We sought the biaxial strain in the (100) plane at which the band gap of NaLiAl2O4 (Pc) reached 5.834 eV to within 0.020 eV, using HSE06@PBE calculations in GPAW. The geometries used here came from an earlier relaxation with PBE. The search was limited to the settings for which runs were possible, namely -2, -1, 0, +1 and +2 %.

The search began at 0 %, with a result of 5.737 eV. The value was below the target, and the direction was not yet known, so we tried -2 % next. This gave 5.915 eV. From a straight line through the last two points, the target lay at about -1.1 %. The run at -1 %, the nearest setting, gave 5.832 eV. The value was within the tolerance, which ended the search.